Here we look for the pressure at which the mean nearest-neighbour distance of SnSb2O4 (R-3m) equals 2.3345 Å, within 0.0005 Å, based on PBE+D3(BJ) calculations in the unnamed code. Runs are available only at the following settings: 0, 0.5, 1 and 2 GPa.

The first calculation is done at 0 GPa and comes out at 2.3359 Å.

At this point the value is too high. We know that pressure usually brings the atoms closer together. Following that, the next choice is 0.5 GPa, and the result is 2.3333 Å. Between 0 GPa and 0.5 GPa there is no available setting, and neither of them comes within the tolerance of the target. The target, 2.3345 Å, still lies between their two results. The closer of the pair is 0.5 GPa, at 2.3333 Å, and a straight-line estimate places the target at about 0.27 GPa.